Si3SnC2 (P3m1): pressure required for a target volume per atom

Question: at which pressure does the volume per atom of Si3SnC2 (P3m1) reach 14.3 Å³, within 0.1 Å³? Answered by calculations with rev-vdW-DF2 in VASP. The calculations can be done at 0, 2, 4 and 8 GPa and at no other settings.

Initial setting 8 GPa. Result: 13.7 Å³. The value is too low. Pressure lowers the volume per atom, so the search moves to 4 GPa, which gives 14.1 Å³. A straight line through the last two runs reaches the target at about 2.0 GPa. Nearest available setting 2 GPa: 14.4 Å³. That meets the target 14.3 Å³ within tolerance. Search stopped after three runs.